The aim was to find which of 9 films with (001) faces had a surface energy of 1.089 J/m², within 0.040 J/m². The surface energy was calculated for one candidate at a time with rigid-ion Morse in LAMMPS.

Each candidate's mean nearest-neighbour distance, known from previous calculations, is shown in the table below.

```
candidate     crystal structure    film  mean nearest-neighbour distance (Å)
TiSiO4(001)                P2/c   8.9 Å                                1.760
Ba2SnO4(001)             I4/mmm  13.4 Å                                2.269
MnO(001)              rock salt  11.1 Å                                2.219
MgSnO3(001)                C2/m  12.0 Å                                1.976
MgTi2O5(001)               Cmcm  14.8 Å                                1.856
SiO2(001)                rutile   6.7 Å                                1.630
ZnSn2O5(001)               Cmcm  15.6 Å                                1.965
TiGeO4(001)              P2_1/c   4.9 Å                                1.804
NiO(001)              rock salt   4.2 Å                                2.095
```

Earlier results for films with (001) faces showed that those with a larger mean nearest-neighbour distance mostly had a lower surface energy. This guided the choice of candidates. First, ZnSn2O5(001) was calculated: 1.998 J/m². The value was above the target. A larger mean nearest-neighbour distance was needed, and Ba2SnO4(001), at 2.269 Å, gave 0.619 J/m². By a straight line through the last two points, the target lay at a mean nearest-neighbour distance of about 2.165 Å. Among the remaining candidates MnO(001) was nearest (2.219 Å) and gave 0.964 J/m². Since the value fell short of the target, NiO(001), with its smaller mean nearest-neighbour distance of 2.095 Å, was taken next, giving 1.096 J/m². This crystal met the target within the tolerance, so the search ended here.